### Band gap search among crystals that contain potassium

Task: find which of 11 crystals that contain potassium has a band gap of 0.60 eV, within 0.10 eV. Band gap calculated one candidate at a time with PBEsol in GPAW.

From earlier calculations, formation energy is already available for each candidate:

| candidate | structure | formation energy (eV/atom) |
|---|---|---|
| KZn9Co2 | P6/mmm | 0.101 |
| KAgO2 | P2_1/c | -0.648 |
| KSc2AgTe4 | P2/m | -0.939 |
| KAl2Ga | F-43m | 0.275 |
| KMnCuS2 | I-4m2 | -0.700 |
| KInSe2 | I-42d | -0.852 |
| KNa2Sb | Heusler | -0.441 |
| KBiF4 | Cmmm | -2.495 |
| K5Na3S4 | P-43m | -1.041 |
| KNaH2O2 | Pm | -1.319 |
| KCd13 | Fm-3c | -0.067 |

Earlier results for crystals that contain potassium show that a higher formation energy mostly goes with a smaller band gap. This guides the choice of candidates here.

1. First candidate: KInSe2. Band gap: 1.33 eV.
2. Above target, so higher formation energy next: KAgO2, formation energy -0.648 eV/atom, gives 0.56 eV.

That meets the target of 0.60 eV, so this crystal is the one looked for. Stopped after two runs.